The aim here is to find, among 11 films with (100) faces, one with an ionisation energy of 5.46 eV to within 0.10 eV. Each candidate is calculated in turn using PBE+D3 in SIESTA. The geometries were taken from an earlier relaxation carried out with PBEsol.

Earlier calculations give the band gap of each candidate, as listed below.

| candidate | crystal structure | film | band gap (eV) |
|---|---|---|---|
| CsPbBr3(100) | I4/mcm | 16.2 Å | 2.2 |
| MgCd4Se4S(100) | Imm2 | 4.3 Å | 2.3 |
| AlGaInSb3(100) | Imm2 | 8.9 Å | 0.7 |
| MgHg4S5(100) | I-4m2 | 8.3 Å | 1.3 |
| Mg2SiSnN4(100) | I-4 | 11.8 Å | 0.2 |
| Al2Ga2InP5(100) | Imm2 | 7.8 Å | 1.1 |
| Sr2Ca2Bi2O(100) | Imm2 | 4.8 Å | 1.1 |
| CdO(100) | P4_2/mnm | 9.2 Å | 0.5 |
| Al2O3(100) | C2/m | 11.5 Å | 4.4 |
| SiGeSn(100) | Imm2 | 8.3 Å, H-capped | 0.8 |
| Ga2O3(100) | C2/m | 6.0 Å | 2.2 |

Among films with (100) faces, earlier results indicate that the band gap and the ionisation energy tend to rise together. This is used to guide the choice.

The first candidate is SiGeSn(100), with an ionisation energy of 4.42 eV. Since the result is below the target, the next candidate should have a larger band gap. We pick MgHg4S5(100) (1.3 eV), which gives 5.51 eV. It therefore matches the target of 5.46 eV, and the search is complete.